### Looking through crystals of space group Amm2 that contain oxygen for a given band gap

The task here is to find, among 10 crystals of space group Amm2 that contain oxygen, a crystal whose band gap is 3.5 eV within 0.1 eV. Each candidate is calculated in turn with PBEsol in Quantum ESPRESSO. For each candidate, the formation energy is already known from earlier calculations, and we list it below.

| candidate | formation energy (eV/atom) |
|---|---|
| SrCaZr2O6 | -3.3077 |
| KZr2TiO6 | -2.8057 |
| KScPb2O6 | -1.4514 |
| MgHf4ZnO10 | -3.2124 |
| IrWO5 | -1.4313 |
| KNbO3 | -2.6081 |
| KScSn2O6 | -1.9921 |
| Sr2NbSbO6 | -2.5487 |
| VPb2BiO6 | -1.6056 |
| VIn2PO8 | -2.1006 |

To guide the choice, we rely on earlier results for crystals of space group Amm2 that contain oxygen: in these, a higher formation energy is mostly found together with a smaller band gap.

We begin with VPb2BiO6, whose band gap comes out at 1.3 eV. Too low. Following the rule of thumb, we move to a lower formation energy and calculate KNbO3 (-2.6081 eV/atom), which gives 1.9 eV. Since the value is too low, we choose SrCaZr2O6, which has a lower formation energy of -3.3077 eV/atom. The calculation yields 3.5 eV. With this value inside the tolerance, the search is complete after three runs, and this crystal is the one sought.